**Search over pressure for a given mean nearest-neighbour distance of Sr2CaTi3O9 (P4/mmm)**

The runs below seek the pressure at which Sr2CaTi3O9 (P4/mmm) has a mean nearest-neighbour distance of 2.0886 Å, within 0.0010 Å. All of them were carried out with PBEsol in VASP. Runs can be carried out at 0, 1.5, 3, 4.5 and 6 GPa and at no other settings.

The search begins at 0 GPa, where the result is 2.0934 Å.
The result up to here was too high. Given that pressure usually brings the atoms closer together, the appropriate next setting was 3 GPa, and it gave 2.0827 Å.
A linear estimate from the last two runs places the target near 1.3 GPa, so the next run is made at the nearest available setting, 1.5 GPa. It yields 2.0880 Å.
With this the search was complete, since the result is within the tolerance.